# Tuning the strain normal to the plane of SiGeO4 (P2_1/c) by biaxial strain in the (010) plane

The question considered here is the biaxial strain in the (010) plane at which SiGeO4 (P2_1/c) attains a strain normal to the plane of −0.9 %, with a tolerance of 0.2 %. Calculations with rigid-ion Morse, carried out in LAMMPS, are used to answer it. Calculations are available only at -2.4, -1.2, +1.2 and +2.4 %.

The first run, at −2.4 %, gives 2.1 %. A crystal that is stretched in a plane usually gets thinner across it, as is known. As the value so far is too high, the search continues with +1.2 %, which produces −1.0 %. This is within the tolerance of the target, and the search ends here. If interpolated between the runs, a value of exactly −0.9 % is obtained at approximately +1.08 %.